We look for the biaxial strain in the (100) plane at which HfTiSi2 (P2_1/m) has a density of 7.084 g/cm³. A deviation of up to 0.020 g/cm³ is accepted. Each run is a PBE calculation with VASP 6.6.1. Runs can be done at 0, +1, +2 and +3 % and nowhere else. Any answer has to come from one of these settings.

At +1 %, the first calculation gives 7.175 g/cm³. The last result is too high. The relevant physics is that stretching a crystal usually lowers its density. +2 % lies on the side this suggests. Its result is 7.072 g/cm³. This matches 7.084 g/cm³ within the tolerance. No further runs are needed.